The exercise asked at which strain along [11-20] under uniaxial stress the volume per atom of Li2ZrN2 (P-3m1) reached 9.96 Å³, within 0.01 Å³. Calculations with PBEsol in VASP 6.6.1 were used to answer it. Only -1, 0, +1 and +2 % were open to calculation, so the answer had to be chosen from among these values.

We began at −1 % and obtained 9.92 Å³.

Given a value that was too low, and given that stretching a crystal usually gives it more volume, the search moved to 0 %. The calculation returned 9.98 Å³.

We found that the target of 9.96 Å³ fell between the results for −1 % and 0 %, which were adjacent settings. Neither was within the tolerance. The best available setting was therefore 0 %, with 9.98 Å³, and a straight line between the two results suggested about −0.3 %.